## Finding the pressure that gives BaMgSe2 (R-3m) a set band gap

At which pressure does the band gap of BaMgSe2 (R-3m) come to 1.533 eV? We accept results within 0.020 eV. The calculations use PBE in VASP. The runs are limited to 0, 2, 4 and 6 GPa.

At 6 GPa, the first run gives 1.437 eV.
The search started at one end of the range, and the result was too low. That leaves only the settings on one side. I chose 4 GPa for the next run. The result was 1.544 eV.
This result is within the tolerance. The search took two runs in total.